Minimum direct gap among crystals of space group Cm

Among 14 crystals of space group Cm, find one with a minimum direct gap of 1.69 eV to within 0.10 eV. Each candidate needs its own PBEsol calculation in ABINIT. Below is the formation energy for each candidate. These values come from earlier calculations.

```
candidate   formation energy (eV/atom)
ScAlGaInO6                      -2.540
AlGa4InN6                       -0.636
GaAlAs2                         -0.371
Al3BiO6                         -2.368
Mg2ZnCdS4                       -1.070
GaInO3                          -1.682
AlGaO3                          -2.495
LiAgF2                          -1.873
ScGaInN3                        -0.772
AlGa5As2P4                      -0.395
Al2Ga3InN6                      -0.786
AlGaInN3                        -0.683
In3AsP2                         -0.193
Y2GaN3                          -1.190
```

We use a rule from earlier results for crystals of space group Cm. A higher formation energy usually comes with a smaller minimum direct gap. This guides the choice.

1. We begin with AlGaO3. It gives 3.28 eV.
2. Too high. The next candidate should have a higher formation energy. We take Al2Ga3InN6 (-0.786 eV/atom), which gives 1.66 eV.

That matches 1.69 eV. The search ends after two runs.